At what share of Rb replaced by K does the mean nearest-neighbour distance of Rb2NiO2 (I4/mmm) come to 2.1656 Å, within 0.0030 Å? I answered this with PBE calculations in VASP. Because the available runs cover just 0, 25, 50, 75 and 100 %, the question can only be answered to the resolution of these settings.

The search began with a run at 0 %, giving 2.1833 Å. The first run used the setting at one end of the available range, and the value it gave was too high. This meant that only the settings on one side of it were left to try, so the next run used 25 %, which gave 2.1672 Å. This lies close enough to the target of 2.1656 Å, and the search was therefore stopped after two runs.